The question is at which biaxial strain in the (110) plane the mean nearest-neighbour distance of GeSe2 (I-42d) reaches 2.3661 Å, within 0.0008 Å. I answer it with r2SCAN calculations in the unnamed plane-wave code. Keep in mind that the setup allows -3, -1.5, 0, +1.5 and +3 % and nothing else.

I start at 0 % and get 2.3716 Å. At this point the result is too high, and stretching a crystal usually moves its atoms apart. That points to -3 %, and the run there gives 2.3619 Å. Drawing a straight line through the last two results, I expect the target near -1.7 %. I run the nearest available setting, -1.5 %, and get 2.3666 Å. That is within the tolerance, and the search stops here.